## Which of the crystals that contain germanium has the minimum direct gap we want

Among 9 crystals that contain germanium, I searched for one with a minimum direct gap of 3.584 eV, within 0.080 eV. The calculations used PBE in VASP 6.6.1, one candidate per run.

Here is the formation energy of each candidate, taken from earlier calculations.

```json
[
  {"candidate": "Hf3GeO8 (P2/m)", "formation energy (eV/atom)": -3.007},
  {"candidate": "SrCaGe (Pnma)", "formation energy (eV/atom)": -0.612},
  {"candidate": "GeO2 (Pa-3)", "formation energy (eV/atom)": -1.392},
  {"candidate": "Si3GeO8 (C2/m)", "formation energy (eV/atom)": -2.349},
  {"candidate": "Si4Ge5Sn (I-4m2)", "formation energy (eV/atom)": 0.056},
  {"candidate": "GeSn4Te4S (R3m)", "formation energy (eV/atom)": -0.249},
  {"candidate": "Ge2Sb2S5 (Cm)", "formation energy (eV/atom)": -0.204},
  {"candidate": "TiGeO3 (R-3)", "formation energy (eV/atom)": -2.300},
  {"candidate": "TlGeI3 (Cmcm)", "formation energy (eV/atom)": -0.569}
]
```

I went by a trend seen in earlier results for crystals that contain germanium. Those with a higher formation energy mostly have a smaller minimum direct gap. Si4Ge5Sn came first. Its minimum direct gap is 0.282 eV. Too low, so I picked Si3GeO8, whose formation energy is lower at -2.349 eV/atom. Its result is 3.548 eV. That settles it, after two runs in total.